This search looks for the biaxial strain in the (0001) plane that gives Sc2AlGaO6 (R3) a band gap of 6.82 eV, within 0.04 eV. All runs use HSE06 in VASP. Before these calculations, all structures were relaxed with PBEsol. Only a fixed set of settings is available for runs, namely -1.2, 0, +1.2 and +2.4 %.

We start at 0 % and get 6.61 eV. That falls short of the target. To see which way to go we need a second run, at -1.2 %, and it gives 6.82 eV. That lands within the tolerance, so we are done after two runs.